I wanted to find the biaxial strain in the (001) plane at which Na3Ag3I2O2 (P-4m2) has a minimum direct gap of 1.524 eV, give or take 0.004 eV, and used PBEsol in GPAW to get there. The only settings I can do runs at are -2, -1, 0, +1 and +2 %.

First I tried 0 %. That gives 1.457 eV. That falls short of the target. With only one run the direction is unknown, so I checked +1 %, which gives 1.442 eV. The change moved away from the target, so the next run was at -2 %, in the other direction, which gives 1.523 eV. This is close enough to 1.524 eV, so no further runs were needed.